Using PET-OMAD-S in UPET 0.3.1, we calculate the volume per atom of 10 crystals of four elements one at a time until we find one that reaches 23.77 Å³ within 0.70 Å³. As a guide, the following table gives the known mean atomic mass of each candidate.

| candidate | mean atomic mass (u) |
|---|---|
| KLi3H8N4 (I-4) | 8 |
| HfGeSn2As4 (Cm) | 99 |
| ZrMoH2O6 (R-3) | 29 |
| Sn3TeSe3S2 (R3) | 87 |
| CdPb3Te2Se2 (R-3m) | 143 |
| Si4Ge3SnC2 (Cm) | 47 |
| MgCdTeS (P3m1) | 74 |
| ZrW2MoN4 (P3m1) | 76 |
| Li2NbVO6 (R-3) | 25 |
| MgHf2ZnO6 (R3) | 54 |

For crystals of four elements, earlier results suggest that the mean atomic mass and the volume per atom tend to rise together: a higher mean atomic mass mostly comes with a larger volume per atom. This helps us choose among the candidates. The first candidate is KLi3H8N4, and the calculation gives a volume per atom of 10.36 Å³. To raise the result, a candidate with a higher mean atomic mass is selected: MgCdTeS (74 u), giving 28.45 Å³. The straight line through the two most recent results reaches the target at a mean atomic mass of about 57 u. Choosing the nearest remaining crystal, MgHf2ZnO6 with 54 u, we find 11.37 Å³. So the search comes to an end without finding the crystal. If the guiding rule holds, its mean atomic mass ought to lie between 54 u and 74 u, and the results gathered so far agree with that, but no candidate we have not yet tried has a mean atomic mass in this range. The closest value we obtained was 28.45 Å³, for MgCdTeS.